This search asks which thickness of a film with (001) faces gives VC (rock salt) a work function of 3.915 eV, within 0.020 eV. The calculations are done with r2SCAN in VASP. Runs can be done at 4.1, 10.3, 16.5 and 22.6 Å, but not at any setting in between or beyond.

The first run, at 22.6 Å, gives 4.261 eV. Starting at one end of the range gave a value above what we want. From here the search can only go one way, so we try 16.5 Å. The result is 4.250 eV. The direction was right, but the step fell short. Continuing to 10.3 Å gives 4.232 eV. Still short of the target in the same direction, we continue to 4.1 Å, which gives 3.908 eV. This lies within the tolerance, and we stop here after four runs.

The table below lists every run described above, in the order in which they were made.

| thickness (Å) | work function (eV) |
|---|---|
| 22.6 | 4.261 |
| 16.5 | 4.250 |
| 10.3 | 4.232 |
| 4.1 | 3.908 |